The aim of this series is to determine at which biaxial strain in the (001) plane the mean nearest-neighbour distance of ZrTiPd2Si4 (Pm) reaches 2.4623 Å, within 0.0020 Å. Calculations with PBEsol in VASP are used to answer this. Runs are possible at -1.5, -0.75, 0, +0.75 and +1.5 % and at no other settings.

The initial run was made at 0 % and produced 2.4739 Å.

Because stretching a crystal usually moves its atoms apart, a value that is too high indicates which side of the range to pursue. The run at -0.75 % was chosen on that basis and yields 2.4627 Å.

This value agrees with the target of 2.4623 Å within the tolerance, and the search ends here.